In this exercise we look for the biaxial strain in the (0001) plane at which Si5Ge (P3m1) has a minimum direct gap of 1.60 eV, within 0.02 eV. The calculations are done with MS2 in GPAW 26.7.0. Only the settings 0, +0.75, +1.5 and +2.25 % are open to calculation, so the search proceeds over this list alone.

Our first run is made at +1.5 %, and it gives 1.77 eV. The value is above the target. Since one run alone does not show the direction, we try +0.75 % next and obtain 1.96 eV.

Drawing a straight line through the last two results, we expect the target near +2.17 %. We therefore run at +2.25 %, the closest setting available, and obtain 1.59 eV. The result lies within the tolerance, and the search for 1.60 eV is complete after three runs.